## Searching films with (010) faces for a wanted net spin moment per atom

Which of 9 films with (010) faces has a net spin moment per atom of 0.77 μB, within 0.03 μB? The net spin moment per atom is calculated with PBEsol in the unnamed code, one candidate at a time.

The table below lists the density of states near the Fermi level of every candidate, taken from earlier calculations.

<table>
<tr><th>candidate</th><th>crystal structure</th><th>film</th><th>DOS within 0.2 eV of the Fermi level (states/eV per atom)</th></tr>
<tr><td>FeCoRu(010)</td><td>–</td><td>8 Å, Ru at the surface</td><td>1.309</td></tr>
<tr><td>ZrVSe4(010)</td><td>Pc</td><td>12.6 Å</td><td>0.421</td></tr>
<tr><td>Ba3IrO6(010)</td><td>C2/m</td><td>12.0 Å</td><td>0.320</td></tr>
<tr><td>CoNiRu(010)</td><td>P2_1/m</td><td>3.8 Å</td><td>1.759</td></tr>
<tr><td>Nb2Cu3O8(010)</td><td>P-1</td><td>14.4 Å</td><td>0.328</td></tr>
<tr><td>Mn2CrMoAs4(010)</td><td>–</td><td>12 Å, Mo at the surface</td><td>0.780</td></tr>
<tr><td>FeNiB(010)</td><td>Ima2</td><td>10.0 Å</td><td>0.787</td></tr>
<tr><td>Fe3NiSi2(010)</td><td>Amm2</td><td>5.8 Å</td><td>0.713</td></tr>
<tr><td>Co2CuAg(010)</td><td>Cm</td><td>7.7 Å</td><td>0.993</td></tr>
</table>

Among films with (010) faces, earlier results show that a higher density of states near the Fermi level mostly goes with a larger net spin moment per atom. We use this to choose the next candidate. As a first candidate, Ba3IrO6(010) gives 0.28 μB. Too low. A higher density of states near the Fermi level is needed, so FeNiB(010) (0.787 states/eV per atom) is next, giving 0.78 μB. The search among the candidates therefore ends with this crystal, whose result lies within the tolerance.